This part records a search among 11 crystals that contain sodium for a band gap of 6.28 eV, within 0.10 eV. Each candidate was calculated on its own with PBEsol in GPAW.

Here are the candidates with their formation energy, as found in earlier calculations:

| candidate | formation energy (eV/atom) |
|---|---|
| RbNaBeF4 (P6_3) | -2.99 |
| NaSi2 (P4_132) | 0.11 |
| Na2Cd2TeC (Pmm2) | 0.25 |
| NaNbS3 (R3c) | -0.93 |
| Na6SiTe (Pmmm) | -0.18 |
| NaPbAs (P4/nmm) | -0.10 |
| K3Na3Li6As4 (Cm) | -0.43 |
| NaVZnO4 (Cmcm) | -2.02 |
| Na6SeC (Pmmm) | 0.17 |
| Na3LiS4 (P-6m2) | -0.87 |
| Na2InH4O4F (P4/nmm) | -1.49 |

For crystals that contain sodium, the earlier data suggest a pattern: the formation energy and the band gap mostly move in opposite directions. So when I needed a smaller band gap, I looked at candidates with a higher formation energy.

The search began with Na2InH4O4F, which gave a band gap of 3.19 eV.

Since the result was too low, the next candidate needed a lower formation energy. I chose RbNaBeF4, with -2.99 eV/atom, and got 6.26 eV.

Since this result is within the tolerance, I stopped here. This is the crystal the search was for.